## Setting strain along [010] under uniaxial stress to reach a given volume per atom in Rb2Ni3S4 (Fmmm)

The strain along [010] under uniaxial stress giving Rb2Ni3S4 (Fmmm) a volume per atom of 21.454 Å³ (within 0.006 Å³) is sought. Each run uses PBEsol in VASP 6.6.1. Runs are available only at -2.25, -1.5, -0.75 and 0 %.

At 0 %: 21.586 Å³.

The result is too high, and stretching a crystal usually gives it more volume. That points to -1.5 %, which was run next and gives 21.498 Å³.

A line through the last two results gives about -2.25 %. Nearest setting is -2.25 %, result 21.456 Å³.

The result is close enough to 21.454 Å³. Search ends.